### Finding the biaxial strain in the (0001) plane that gives TiSi4C5 (R3m) a chosen in-plane stress

For TiSi4C5 (R3m), the in-plane stress should reach 9.457 GPa, within 1.000 GPa. The biaxial strain in the (0001) plane needed is found with PBEsol in VASP 6.6.1. The choice is limited to -2, -1, +1 and +2 %, since runs are possible only there.

The first result, at +1 %, is 4.977 GPa. So far the result is too low, and more stretching needs more tensile stress. The search therefore continues with +2 %, giving 9.495 GPa.

That is close enough to 9.457 GPa. The search needed two runs in all. Between the runs, exactly 9.457 GPa corresponds to about +1.99 %.